Target longitudinal speed of sound within a set of crystals that contain indium

The task is to find, among 11 crystals that contain indium, one with a longitudinal speed of sound of 4.64 km/s within 0.10 km/s. The longitudinal speed of sound is calculated with MACE-MPA-0 in MACE, candidate by candidate. Earlier calculations have already provided the mean nearest-neighbour distance of every candidate:

\begin{tabular}{lr}
\hline
candidate & mean nearest-neighbour distance (Å) \\
\hline
InCoCu (P3m1) & 2.573 \\
GaIn3As4 (Pm-3m) & 2.821 \\
AlIn2AuSb4 (P-4m2) & 2.734 \\
Mn2ZnIn8Cu (P422) & 2.805 \\
ScGaIn4N6 (C2/m) & 2.275 \\
In5As4P (I-4m2) & 2.655 \\
In6As4PN (Pm) & 2.494 \\
Y2InN3 (Pmmm) & 2.413 \\
GaIn5N6 (Pmm2) & 2.112 \\
ScGa2In3Cu6O12 (P-31m) & 1.927 \\
In2CN (R-3m) & 2.374 \\
\hline
\end{tabular}

The choice is guided by earlier results for crystals that contain indium: there, a larger mean nearest-neighbour distance mostly means a lower longitudinal speed of sound.

In6As4PN comes first and gives 4.11 km/s.

Since the value is too low, we pick In2CN, whose mean nearest-neighbour distance is smaller at 2.374 Å. The result is 4.70 km/s.

This crystal is therefore the one looked for. Search complete after two runs.